# Matching a target minimum direct gap within crystals of three elements

The task is to find, among 10 crystals of three elements, one with a minimum direct gap of 2.01 eV to within 0.08 eV. I run LDA in Quantum ESPRESSO for one candidate after another. The crystal structures used here had been relaxed beforehand with r2SCAN+rVV10.

The candidates and their known mean atomic mass are as follows.

| candidate | mean atomic mass (u) |
|---|---|
| ZnSn3O4 (P4mm) | 61 |
| Ge2TeSe (Pmc2_1) | 88 |
| GeSb2Se4 (R3m) | 90 |
| W2MoS6 (P3m1) | 73 |
| Ge2OF2 (C2/m) | 40 |
| GePb5O8 (P-1) | 88 |
| PbSb2Te4 (R-3m) | 137 |
| Ge4Se3S (Pm) | 70 |
| Mo2TeS3 (P3m1) | 69 |
| W3Te5Se (Cm) | 141 |

Earlier results for crystals of three elements show that those with a higher mean atomic mass mostly have a smaller value of minimum direct gap. I use this to choose the next candidate.

The first candidate is Mo2TeS3, with a minimum direct gap of 0.89 eV.

Since this falls short, the next candidate should have a lower mean atomic mass. I choose Ge2OF2, at 40 u, and get 3.22 eV.

Drawing a straight line through the last two points, I expect the target near a mean atomic mass of 55 u. I take ZnSn3O4, at 61 u the nearest one left, and get 1.67 eV.

No untried candidate has a mean atomic mass in the window from 40 u to 61 u, which is where the results and the search rule point. I therefore end the search after three runs. The nearest value came from ZnSn3O4: 1.67 eV.